The task is to pick out, from 12 point defects in crystals that contain tungsten, a crystal whose substitution energy is 1.099 eV within 0.100 eV. Each candidate is calculated in turn with PBEsol, using Quantum ESPRESSO. The table below lists the change in volume per atom for each candidate, taken from earlier calculations.

```json
[
  {"candidate": "WMoO6", "crystal structure": "P4mm", "defect": "Nb-doped, cell of 32 atoms", "change in volume (%)": 1.2},
  {"candidate": "W3Mo4", "crystal structure": "R3m", "defect": "Ta-doped, cell of 28 atoms", "change in volume (%)": 0.3},
  {"candidate": "WSnO5", "crystal structure": "C2", "defect": "In-doped, cell of 28 atoms", "change in volume (%)": 1.3},
  {"candidate": "Nb2WCN2", "crystal structure": "P3m1", "defect": "O-doped, cell of 24 atoms", "change in volume (%)": 0.1},
  {"candidate": "WMo2", "crystal structure": "I4/mmm", "defect": "Hf-doped, cell of 27 atoms", "change in volume (%)": 0.9},
  {"candidate": "W3MoO12", "crystal structure": "P4", "defect": "V-doped, cell of 32 atoms", "change in volume (%)": 1.1},
  {"candidate": "WMo3N4", "crystal structure": "P-6m2", "defect": "O-doped, cell of 32 atoms", "change in volume (%)": 0.5},
  {"candidate": "TiW2", "crystal structure": "CdI2 type", "defect": "Mo-doped, cell of 27 atoms", "change in volume (%)": -0.1},
  {"candidate": "WMo3C4", "crystal structure": "P-6m2", "defect": "P-doped, cell of 24 atoms", "change in volume (%)": 3.3},
  {"candidate": "W2MoN3", "crystal structure": "P-6m2", "defect": "C-doped, cell of 24 atoms", "change in volume (%)": 0.1},
  {"candidate": "WC", "crystal structure": "WC type", "defect": "Cl-doped, cell of 36 atoms", "change in volume (%)": 2.0},
  {"candidate": "Al10WMo", "crystal structure": "P312", "defect": "Sn-doped, cell of 36 atoms", "change in volume (%)": 1.5}
]
```

What helps here is that, for point defects in crystals that contain tungsten, earlier results show a larger change in volume per atom mostly going with a higher substitution energy. I picked candidates on that basis.

The first candidate was C-doped W2MoN3, with a substitution energy of −0.262 eV.

Since the result is below the target, I moved to a larger change in volume per atom and took Nb-doped WMoO6 (1.2 %), which gave 0.002 eV.

That is too low, so the next candidate has a larger change in volume per atom: Cl-doped WC, with 2.0 %. It gave 3.240 eV.

A linear estimate from the last two results points to a change in volume per atom of about 1.5 %. I took Sn-doped Al10WMo, the nearest of those left with 1.5 %, and got 1.132 eV.

Since that is close enough to 1.099 eV, this crystal is the one the search was meant to find, and the search ends after four runs.